The task is to find, among 11 crystals that contain carbon, one with a bulk modulus of 97.7 GPa to within 6.0 GPa. I run PET-OMat-S in UPET 0.3.1 for one candidate after another. From earlier calculations I already have the formation energy for every candidate:

| candidate | structure | formation energy (eV/atom) |
|---|---|---|
| Hf4TiCrC2N4 | Amm2 | -1.307 |
| Si9C | I-4 | 0.060 |
| InFe3C | Pm-3m | 0.047 |
| Si7Ge3C2 | Cm | 0.225 |
| ZrHf2CN2 | I4/mmm | -1.565 |
| HfNbC2 | P4/mmm | -0.779 |
| Hf2Ti2CrC5 | R-3m | -0.662 |
| Zr4ZnAlC2 | P-6m2 | -0.643 |
| Ti6CrGeC4 | P-6m2 | -0.692 |
| TiNb2CN2 | I4/mmm | -1.026 |
| Ta4WC5 | Immm | -0.452 |

The choice follows what earlier results show for crystals that contain carbon, namely that the bulk modulus tends to fall as the formation energy rises.

First I calculate Zr4ZnAlC2 and get 107.7 GPa. That is too high, so I take a crystal with a higher formation energy next: Ta4WC5, whose formation energy is -0.452 eV/atom. It gives 334.4 GPa. With Ta4WC5 the result went the wrong way, which shows that the formation energy is not the only factor. I carry on. As the last result was too high, the search moved to a higher formation energy and took Si9C (0.060 eV/atom), giving 99.4 GPa. That matches the target of 97.7 GPa within the tolerance, and I stop after three runs.